# Crystals of space group I-42d that contain arsenic selected by their Debye temperature

One by one, 10 crystals of space group I-42d that contain arsenic are calculated with PET-MAD-S 1.6 in UPET 0.3.1, with the goal of finding a Debye temperature of 303.03 K within 10.00 K. Earlier calculations give the volume per atom of each candidate, as listed in the following table.

| candidate | volume per atom (Å³) |
|---|---|
| CuAsN2 | 11.00 |
| In2AsP | 27.02 |
| BSi2As | 16.23 |
| CdGeAs2 | 25.27 |
| CdPbAs2 | 29.88 |
| ZnSnAs2 | 25.31 |
| BeGeAs2 | 19.91 |
| CdSiAs2 | 23.97 |
| ZnGeAs2 | 22.59 |
| CdSnAs2 | 28.37 |

Earlier results give a useful pointer here: among crystals of space group I-42d that contain arsenic, those with a larger volume per atom tend, in most cases, to have a lower Debye temperature. For CdSnAs2, the first candidate, the calculated Debye temperature is 216.65 K. That falls short of the target, which points to a smaller volume per atom. The next candidate is CdGeAs2 (25.27 Å³), and it yields 262.79 K. A linear estimate from the last two results suggests a volume per atom near 22.57 Å³. The closest remaining candidate is ZnGeAs2, with 22.59 Å³, which yields 317.42 K. From a linear estimate based on the last two results, the target should lie at a volume per atom near 23.30 Å³. The nearest remaining candidate, CdSiAs2 at 23.97 Å³, gives 298.95 K. This crystal is therefore the one being looked for, and the search stops.